### Finding the pressure that gives Ag (hcp) a prescribed volume per atom

At what pressure does the volume per atom of Ag (hcp) come to 16.077 Å³? A result within 0.030 Å³ is accepted, and each run is made with PBEsol in VASP 6.6.1. Only a limited set of settings is available for the calculations, namely 0, 1.5, 3 and 4.5 GPa.

A first run is made at 0 GPa, and a value of 16.652 Å³ is obtained. It is known that pressure lowers the volume per atom. With the current value too high, the setting is therefore moved to 1.5 GPa, and 16.449 Å³ is obtained. The linear estimate from the last two runs is about 4.2 GPa. Since 4.5 GPa is the nearest available setting, it is chosen, and it gives 16.087 Å³. With 16.087 Å³ at 4.5 GPa, the result lies within the tolerance, and the search is ended after three runs.